## Selecting one of the crystals of space group Pm by band gap

The aim was to find, among 13 crystals of space group Pm, one whose band gap is 3.22 eV to within 0.10 eV. I used PBE in GPAW and calculated one candidate at a time. Before the calculations, the crystal structures had been relaxed with LDA. The mean atomic mass of each candidate is already known and is listed below.

\begin{tabular}{lr}
\hline
candidate & mean atomic mass (u) \\
\hline
Hf2NiPtSi4 & 90.39 \\
TaVS5 & 56.03 \\
Ge2SiN4 & 32.77 \\
NiPtSiGe & 88.62 \\
Zn3BeCd4Te8 & 104.72 \\
Zn3BeCd4O8 & 48.92 \\
Zn3BeCd4S8 & 56.95 \\
AlInBiP & 95.44 \\
PdPt3Si3Ge & 106.07 \\
Zn3BeCd4Se8 & 80.41 \\
Al2Ga2In4Sb5As3 & 92.89 \\
BaCaZr2O6 & 45.59 \\
Ta3VO10 & 53.84 \\
\hline
\end{tabular}

For crystals of space group Pm, earlier results indicate that a higher mean atomic mass mostly goes with a smaller value of band gap, and I chose the candidates with this in mind.

1. A first run for Ta3VO10 gives 1.14 eV.
2. Since the result is too low, the next candidate has a lower mean atomic mass. I chose Ge2SiN4 (32.77 u), which gives 3.19 eV.

So this is the crystal that the search was meant to find, reached after two runs.